The question here is at which pressure the effective hole mass of NaBr (rock salt) reaches 1.014 mₑ, to within 0.009 mₑ. We answer it with r2SCAN calculations in Quantum ESPRESSO. The structures themselves come from an earlier relaxation with PBEsol, not from the method used for the properties. The calculations can only be run at the following settings: 0, 2, 4 and 6 GPa.

A first run at 2 GPa returns 0.934 mₑ. That is lower than we want. One run alone does not show which way the setting should change, so a second run follows at 4 GPa, giving 0.880 mₑ.

Drawing a straight line through the last two results, we expect the target near -1.0 GPa. We take the closest setting we can, 0 GPa, and get 1.014 mₑ. This result meets the target within the tolerance, so we stopped the search at this point.